**Using the share of Te replaced by S to reach a given lattice parameter a for Ge4Te3Se (Pm)**

At what share of Te replaced by S does the lattice parameter a of Ge4Te3Se (Pm) reach 3.9980 Å, to within 0.0200 Å? We answer this with calculations using PBEsol in GPAW. The runs are restricted to 0, 33.3, 66.7, 83.3 and 100 %, and no other settings can be used.

Starting at 0 %, we obtain 4.1881 Å. At the extreme setting the value is too high. With no setting further out to try, the search has to continue on the opposite side, and 66.7 % is the next candidate. Its result is 4.0403 Å. From a straight line through the two most recent points, the target lies near 86 %. At 83.3 %, the nearest available setting, the result is 3.9870 Å. This result is close enough to the target, so no further runs are needed.